## The volume per atom of CdS (zinc blende) as a function of pressure

My aim in this section is to find the pressure at which CdS (zinc blende) attains a volume per atom of 23.39 Å³, to within 0.07 Å³. The calculations were done with Stillinger-Weber, using LAMMPS 22 Jul 2025. Calculations are available only at the following settings: 0, 1, 2 and 4 GPa.

A first calculation at 2 GPa yields 24.07 Å³.

The search has so far produced a value that is too high. As pressure lowers the volume per atom, the setting to try next is 4 GPa. Its result is 23.38 Å³.

This meets the target of 23.39 Å³ within the tolerance, which concludes the search.

An interpolation between the runs puts the setting for exactly 23.39 Å³ at roughly 3.97 GPa.